The runs below seek the pressure at which Na2Cd3Te4 (P-43m) has a band gap of 1.419 eV, within 0.008 eV. All of them were carried out with rSCAN in VASP 6.6.1. Because runs are possible only at 0, 0.5, 1 and 1.5 GPa, any setting outside this list lies beyond what the data set can address.

The search begins at 1 GPa, where the result is 1.397 eV.

The value is below the target. Since one run alone does not tell in which direction to go, a second one follows at 0.5 GPa, giving 1.353 eV.

The last step went the wrong way, so the next run is made on the other side, at 1.5 GPa, and gives 1.439 eV.

Although the target of 1.419 eV lies between the results of 1 GPa and 1.5 GPa, which are neighbours among the available settings, neither result is within the tolerance, so no setting was found. Of the two, 1.5 GPa is closer, at 1.439 eV, and a straight line through both results reaches the target near 1.26 GPa.